Task: find the biaxial strain in the (100) plane at which Li4Co3OF8 (Cm) has an in-plane stress of 2.268 GPa, give or take 0.300 GPa. Each run uses PBEsol in the unnamed code. We can only run the calculations at -2, -1, +1 and +2 %.

The first run is at -1 %. It gives -1.753 GPa. The current value is too low. It is known that more stretching needs more tensile stress. This points towards +1 %, which gives 1.647 GPa.

That step went the right way but not far enough. We go further, to +2 %. This gives 3.192 GPa. No setting meets the target. The settings +1 % and +2 % are neighbours, and 2.268 GPa falls between their results. Both miss the tolerance. The nearer is +1 %, with 1.647 GPa. Linear interpolation puts the target at roughly +1.4 %.